A surface energy of 1.594 J/m², within 0.070 J/m², is sought among 14 films that contain tin. Candidates are calculated one after another with r2SCAN in VASP 6.6.1. For each candidate, the mean nearest-neighbour distance was calculated earlier. These values appear below.

| candidate | crystal structure | film | mean nearest-neighbour distance (Å) |
|---|---|---|---|
| Ge3Sn2C(11-20) | P3m1 | 3.9 Å | 2.2265 |
| SnO2(101) | rutile | 5.3 Å | 2.0021 |
| Cs2SnI6(111) | Fm-3m | 13.3 Å | 3.1488 |
| Cd2Sn3O8(100) | C2/m | 10.6 Å | 2.0737 |
| PbSnS2(010) | Amm2 | 6.1 Å | 2.5431 |
| Sn4PbSe5(110) | I4/mmm | 9.0 Å | 2.9303 |
| HfSnO4(010) | P2_1/c | 4.8 Å | 1.9707 |
| ZrSnS4(110) | Imma | 10.3 Å | 2.4537 |
| Ni3Sn2Bi2(001) | C2/m | 10.5 Å | 2.5714 |
| Cu2SnS3(010) | Cc | 17.5 Å | 2.2974 |
| AuSn(110) | P4/mmm | 9.7 Å | 2.9638 |
| Ge2SnN4(010) | P2_1/m | 4.8 Å | 1.8286 |
| CdSn2As2(11-20) | R-3m | 8.1 Å | 2.6942 |
| Si2SnN4(010) | P2_1/m | 4.6 Å | 1.7265 |

For films that contain tin, earlier results link a larger mean nearest-neighbour distance with a lower surface energy in most cases. The choice of the next candidate followed this rule.

The first calculation, for Sn4PbSe5(110), gives 0.207 J/m².

This is too low. A crystal with a smaller mean nearest-neighbour distance is next. This is SnO2(101), with a mean nearest-neighbour distance of 2.0021 Å. It gives 1.643 J/m².

This crystal is therefore the one sought.